Calculations with PBEsol in VASP are used to locate the pressure at which the lattice parameter a of ZrHfO4 (Cmmm) equals 6.831 Å to within 0.007 Å. Runs are available only at 0, 4, 8 and 12 GPa.

The search starts at 8 GPa, where the value is 6.735 Å. The current value is too low, and pressure usually shortens the lattice parameters. This points to 0 GPa as the next setting. It gives 6.827 Å. This meets the target of 6.831 Å within the allowed deviation. No further runs are needed.